**Setting the mean nearest-neighbour distance of In6TeSe4S (single layer) by varying the strain along the line at right angles to a shortest lattice vector under uniaxial stress**

The question is which strain along the line at right angles to a shortest lattice vector under uniaxial stress gives In6TeSe4S (single layer) a mean nearest-neighbour distance of 2.645 Å, with a tolerance of 0.001 Å. r2SCAN calculations in VASP 6.6.1 settle it. The available settings are 0, +0.8, +1.6 and +3.2 %. No other setting can be run.

A first run at 0 % yields 2.639 Å.

It is known that stretching a crystal usually moves its atoms apart. Because the current value is too low, the next run used +1.6 % and obtained 2.645 Å. That result is within the tolerance, and the search stops after two runs.